# Adjusting the share of Ge replaced by Si to obtain a target maximum gap near the Fermi level for In2Ge2O7 (C2/m)

The question addressed here was at which share of Ge replaced by Si the maximum gap near the Fermi level of In2Ge2O7 (C2/m) would equal 4.013 eV to within 0.010 eV. It was answered with G0W0@PBEsol calculations in VASP 6.6.1. The geometries used here were taken from earlier relaxations with HSE06. The grid of settings comprised 0, 10, 16.67 and 25 % only.

The first run, at 16.67 %, gave 3.949 eV. The value was too low. To establish which way to proceed, a second run was carried out at 10 %, with the result 3.857 eV. According to a linear estimate based on the last two runs, the target lay at about 21.3 %. The next run was therefore made at 25 %, giving 4.011 eV. This agreed with the target of 4.013 eV within the tolerance, and no more runs were needed after three runs.